Goal: a mean nearest-neighbour distance of 2.760 Å, with a tolerance of 0.030 Å. Candidates: 13 crystals of four elements. Method: PET-OMat-S in UPET 0.3.1, one crystal per run. Candidates with their known mean atomic mass:

<table>
<tr><th>candidate</th><th>structure</th><th>mean atomic mass (u)</th></tr>
<tr><td>MnFeCo2Ni4</td><td>C2/m</td><td>57.9</td></tr>
<tr><td>GaTlTeSe</td><td>P4/mbm</td><td>120.2</td></tr>
<tr><td>NaAgB2C2</td><td>P-3m1</td><td>29.4</td></tr>
<tr><td>AlAgTeSe</td><td>Cc</td><td>85.4</td></tr>
<tr><td>Ca2Hg2TeC</td><td>P-6</td><td>103.5</td></tr>
<tr><td>K4CdAsP</td><td>R3m</td><td>53.5</td></tr>
<tr><td>AlGa5SbAs5</td><td>Pm</td><td>72.7</td></tr>
<tr><td>Al6NiPtRh4</td><td>P4/mmm</td><td>68.9</td></tr>
<tr><td>Cd3Pb2TeSe4</td><td>Cm</td><td>119.5</td></tr>
<tr><td>AlGaIn2As4</td><td>P3m1</td><td>78.3</td></tr>
<tr><td>ScGa2B3N6</td><td>P3m1</td><td>25.1</td></tr>
<tr><td>Al6Co3AgPt2</td><td>P-3m1</td><td>69.7</td></tr>
<tr><td>CuAgAs2S2</td><td>Pmn2_1</td><td>64.2</td></tr>
</table>

For crystals of four elements, a higher mean atomic mass has mostly come with a larger mean nearest-neighbour distance in earlier results, and the choice uses this.

A first run on ScGa2B3N6 returns a mean nearest-neighbour distance of 1.705 Å. The last result is below the target, so the search moves to a higher mean atomic mass. Cd3Pb2TeSe4, with 119.5 u, gives 2.753 Å. The search ends here, after two runs. This crystal is the one sought.